This part asks at which share of Al replaced by Ga the entropy at 298 K of Al2O3 (R-3c) comes to 9.7 J/(K·mol of atoms), with a tolerance of 0.3 J/(K·mol of atoms). To answer this, calculations were run with r2SCAN in VASP. Calculations can only be carried out at the following settings: 0, 25, 50, 75 and 100 %.

Starting at 100 %, the calculated value is 16.0 J/(K·mol of atoms).

Since the first result was too high and it came from the setting at the very end of the range, the search had to move in the only direction left. This led to 50 %, which gave 12.9 J/(K·mol of atoms).

This moved in the right direction, but not by enough. A run further on, at 0 %, gives 9.8 J/(K·mol of atoms).

The result is within the tolerance, so the search is complete after three runs.